There are 11 films that contain phosphorus to choose from, and the target is an ionisation energy of 5.669 eV, within 0.020 eV. Each candidate gets its own rev-vdW-DF2 calculation in CP2K. These values rest on structures that had already been relaxed with a different method, PBE. Previous calculations supply the band gap for all of the candidates, collected here.

<table>
<tr><th>candidate</th><th>crystal structure</th><th>film</th><th>band gap (eV)</th></tr>
<tr><td>RuP4(001)</td><td>P-1</td><td>11.7 Å</td><td>0.2</td></tr>
<tr><td>Ga5AsP4(010)</td><td>Cm</td><td>7.9 Å</td><td>1.2</td></tr>
<tr><td>AlBPN(11-20)</td><td>P3m1</td><td>4.8 Å</td><td>1.5</td></tr>
<tr><td>Al2InP3(100)</td><td>Cmc2_1</td><td>6.0 Å</td><td>1.3</td></tr>
<tr><td>In5As3P2(11-20)</td><td>R3m</td><td>6.5 Å</td><td>0.6</td></tr>
<tr><td>GaP(10-10)</td><td>wurtzite</td><td>13.5 Å</td><td>1.3</td></tr>
<tr><td>AlIn2AsP2(010)</td><td>Imm2</td><td>12.4 Å</td><td>1.1</td></tr>
<tr><td>InBP2(11-20)</td><td>R3m</td><td>3.7 Å</td><td>1.2</td></tr>
<tr><td>AlInAsP(11-20)</td><td>P3m1</td><td>4.1 Å</td><td>1.9</td></tr>
<tr><td>SrIn2P2(11-20)</td><td>P6_3/mmc</td><td>8.3 Å</td><td>0.3</td></tr>
<tr><td>Ga4InAs2P3(11-20)</td><td>R3m</td><td>8.0 Å</td><td>1.2</td></tr>
</table>

Earlier results for films that contain phosphorus show that those with a larger band gap mostly have a higher ionisation energy as well, which helps guide the choice. First up is AlInAsP(11-20), with a result of 5.697 eV. Above the target, then. Next in line is AlBPN(11-20), chosen for its smaller band gap of 1.5 eV, and it gives 5.669 eV. This crystal fits, and the search ends here.